Among 8 crystals that contain aluminium, the aim is to find one whose formation energy equals −0.8137 eV/atom to within 0.0400 eV/atom. Candidates are calculated one after another with PBEsol in the unnamed code.

The table below lists each candidate together with its mean atomic mass, which is known beforehand.

| candidate | mean atomic mass (u) |
|---|---|
| Ti3TaAl2N2 (P3m1) | 50.82 |
| TiAl2W3C2 (P3m1) | 84.67 |
| Al5InSbAs4P (Cm) | 58.51 |
| Al4SnPbO8 (Pm) | 40.13 |
| AlP (rock salt) | 28.98 |
| Al3Rh2 (P-3m1) | 57.35 |
| AlW2 (Fmmm) | 131.55 |
| AlAu2 (I4/mcm) | 140.31 |

For crystals that contain aluminium, earlier results indicate that the mean atomic mass and the formation energy mostly rise together: a higher mean atomic mass tends to accompany a higher formation energy. The choice of candidates follows this. The search starts with Al4SnPbO8, whose formation energy comes out as −2.4999 eV/atom. Too low a value calls for a higher mean atomic mass, so AlW2 (131.55 u) follows. It gives 0.0260 eV/atom. Because the result is too high, TiAl2W3C2 is calculated next. Its mean atomic mass of 84.67 u is lower, and it yields −0.2818 eV/atom. This result is too high, so the next candidate has a lower mean atomic mass: Al3Rh2, with 57.35 u. It gives −0.8149 eV/atom. This crystal matches the target −0.8137 eV/atom, so the search stops here after four runs.